## Control of c-axis lattice thermal conductivity at 300 K in C (diamond) by biaxial strain in the (001) plane

In this example, runs with PBEsol in VASP 6.6.1 are made at different settings of biaxial strain in the (001) plane until the c-axis lattice thermal conductivity at 300 K of C (diamond) lies within 40.00 W/(m K) of 2615.01 W/(m K). The admissible settings are -2, -1, +1 and +2 %, and no values between them are computed.

The search starts at +2 %. The result there is 1983.84 W/(m K).

An extreme setting was used first, and the value it produced is below the target. Because no setting lies further out, the search proceeds inward to +1 %, which gives 2181.01 W/(m K).

From a linear estimate based on the last two runs, the target should be reached at roughly -1.2 %. The nearest available setting is -1 %, so the next run is made there. It gives 2591.92 W/(m K).

The target is reached within the tolerance after three runs, and the search ends here.